TaSi2 (P6_422): finding the thickness of a film with (0001) faces that gives the wanted work function

Question: at which thickness of a film with (0001) faces does the work function of TaSi2 (P6_422) reach 4.270 eV, within 0.008 eV? Calculations with r2SCAN+rVV10 in VASP 6.6.1 are used to find out. Before these calculations, all structures had been relaxed using PBEsol. Calculations are limited to 4.4, 6.6, 8.7 and 10.9 Å.

Beginning with 10.9 Å, the value comes out at 4.230 eV. Too low on the first run, which already used an extreme setting. The remaining choices all lie on one side. Trying 8.7 Å: 4.231 eV. The step helped but fell short. Next is 6.6 Å, with 4.265 eV. That is within the tolerance of the target, so the search stops here.